For PtSeS (single layer), the biaxial strain in its plane giving a mean nearest-neighbour distance of 2.408 Å within 0.002 Å is sought through r2SCAN calculations in VASP. We considered exclusively the values -3, -1.5, 0, +1.5 and +3 %.

The first run, at −1.5 %, gives 2.417 Å.

The value so far is too high. Since stretching a crystal usually moves its atoms apart, the next run uses −3 % and gives 2.408 Å. This value is within the tolerance, and the search stops here after two runs.